The question is which of 16 crystals of space group C222 comes within 0.200 eV of a minimum direct gap of 1.008 eV. Calculations with PBEsol in GPAW check one candidate at a time. From earlier calculations, the candidates have the following mean nearest-neighbour distances:

```
candidate   mean nearest-neighbour distance (Å)
Zr2HfSiO8                                  1.92
SiC2O6                                     1.40
Zr2HfSnO8                                  2.05
Si2SnO6                                    1.66
Zn2CdTe3                                   2.68
TiSi2O6                                    1.65
Si2Ge3Sn                                   2.45
Ti2SnO6                                    1.82
ZrHf2TiO8                                  2.01
GeC2O6                                     1.42
ZrTi3O8                                    1.94
ZrGe2O6                                    1.78
Si2CO6                                     1.49
ZrHf2O6                                    1.95
Al4GaInAs6                                 2.48
ZrSi2O6                                    1.67
```

Earlier results for crystals of space group C222 show a trend: as the mean nearest-neighbour distance grows, the minimum direct gap mostly falls. This trend steers the choice of the next candidate.

The first calculation treats Zr2HfSnO8 and yields 4.142 eV.

The result exceeds the target. We move to a larger mean nearest-neighbour distance and pick Zn2CdTe3 (2.68 Å), which gives 0.384 eV.

The linear estimate from the last two results is a mean nearest-neighbour distance of about 2.58 Å. The nearest remaining candidate is Al4GaInAs6, at 2.48 Å, which gives 1.141 eV.

This crystal meets the target of 1.008 eV. The search ends after three runs.